# Films with (010) faces that contain chlorine: screening by ionisation energy

For 11 films with (010) faces that contain chlorine, the ionisation energy is not yet known. The crystal that reaches 5.9 eV, within 0.2 eV, is located by calculating the candidates successively with PBE in GPAW. The band gap of each candidate, known from earlier calculations, is listed in the table below.

```
candidate       crystal structure    film  band gap (eV)
Cs3ClO(010)                  Pnma   6.7 Å            0.9
Cs2BrCl(010)                 C2/m  12.8 Å            3.8
Y2Cl3(010)                   C2/m   7.7 Å            0.2
CsGeBr2Cl(010)                 Cm   8.0 Å            3.0
Cu2ICl(010)                Pmc2_1  14.0 Å            1.0
GaCuAsCl(010)                  Cc  11.8 Å            0.9
Na3ScCl6(010)              P2_1/c   3.6 Å            2.3
BaCl2(010)                   Pnma   9.4 Å            5.1
KCdCl3(010)                  Pnma   4.1 Å            4.2
BiSeCl(010)                  Pnma   8.3 Å            2.1
Na2MnCl4(010)                Pbam   6.0 Å            2.0
```

Earlier results for films with (010) faces that contain chlorine show that those with a larger band gap mostly have a higher ionisation energy. This guides the choice of candidates.

1. The search begins with Na2MnCl4(010). Its ionisation energy is calculated to be 5.3 eV.
2. Since the value is too low, Na3ScCl6(010) is calculated next, its band gap (2.3 eV) being larger. The result is 6.7 eV.
3. On a linear estimate from the two most recent results, the target corresponds to a band gap near 2.1 eV. The closest remaining candidate is BiSeCl(010), at 2.1 eV. Its result is 5.9 eV.

The search thus ends with this crystal, whose value matches the target of 5.9 eV within the tolerance.